The aim here is to identify, among 16 crystals of space group C222, a crystal whose density of states near the Fermi level equals 0.497 states/eV per atom within 0.010 states/eV per atom. Candidates are calculated one after another with LAK in VASP. The geometries were not optimised in this step, having previously been relaxed with PBEsol. Each candidate is listed below with its mean atomic mass, which does not need to be calculated.

| candidate | mean atomic mass (u) |
|---|---|
| TiTa2Si6 | 64 |
| Ta2VSi6 | 65 |
| AuPdSn4Sb4 | 127 |
| AlPd2Ge | 78 |
| Pd2SiGe | 78 |
| AuPdBi4Sb4 | 163 |
| AgAuSn8 | 125 |
| In8CdFe | 109 |
| Hf2CoNi3Si4 | 70 |
| Hf2CoPt3Si4 | 111 |
| AuPdSn8 | 125 |
| CoAuSn8 | 121 |
| AuPdBi8 | 198 |
| HfTa2Si6 | 79 |
| NiAuSn8 | 121 |
| Ta2WSi6 | 79 |

Among crystals of space group C222, a higher mean atomic mass has in earlier results mostly gone together with a higher density of states near the Fermi level. The search draws on this tendency.

Ta2WSi6 is calculated first and gives 0.251 states/eV per atom. The result lies below the target. A candidate with a higher mean atomic mass is therefore selected, namely AuPdBi8, at 198 u, and its calculation yields 0.545 states/eV per atom. The last two results, joined by a straight line, point to a mean atomic mass of about 179 u. This is best matched among the remaining candidates by AuPdBi4Sb4 (163 u), for which the value is 0.501 states/eV per atom. Accordingly, this is the crystal that was looked for, and no further candidates need be examined.